The search determines the pressure at which the lattice parameter a of Al4Sb2PN (R3m) reaches 3.928 Å to within 0.003 Å, using PET-OMat-S calculations in UPET. The runs are restricted to 0, 0.5, 1 and 2 GPa.

Run one, at 0 GPa, gives 3.934 Å.

The value so far is too high. Since pressure usually shortens the lattice parameters, the next run uses 0.5 GPa, which gives 3.920 Å.

The target of 3.928 Å falls between the results of the neighbouring settings 0 GPa and 0.5 GPa, and the search ends without a setting that meets it. Linear interpolation suggests about 0.21 GPa. Of the two, 0 GPa is closer, with 3.934 Å.